Finding the biaxial strain in the (010) plane that gives WMo3Se8 (Imm2) the wanted volume per atom

Using PBE+D3(BJ) in VASP, we look for the biaxial strain in the (010) plane at which WMo3Se8 (Imm2) has a volume per atom of 20.13 Å³, give or take 0.06 Å³. The workflow supports runs at 0, +1.2, +2.4 and +3.6 % and at no other settings.

Our first run is at +2.4 % and gives 20.54 Å³. The value so far is too high. Since stretching a crystal usually gives it more volume, the next setting to try is 0 %, which gave 19.77 Å³. The linear estimate from the last two runs is about +1.1 %. The nearest setting we can use is +1.2 %, and it gives 20.15 Å³. This is close enough to the target of 20.13 Å³, and the search ends after three runs.